### Which biaxial strain in the (001) plane brings FeCo2Si (Heusler) to the wanted in-plane stress?

Our target is an in-plane stress of 1.17 GPa for FeCo2Si (Heusler), within 0.20 GPa. We vary the biaxial strain in the (001) plane and calculate each setting with PBEsol in GPAW 26.7.0. We restrict the search to -1, -0.5, +0.5 and +1 %, since the setup allows runs at these settings only.

The first result is -0.72 GPa, at -0.5 %.

The last run leaves the value too low. It is known that more stretching needs more tensile stress. Accordingly, the next run takes +0.5 %, giving 1.05 GPa.

The result matches 1.17 GPa within the tolerance, and the search stops after two runs.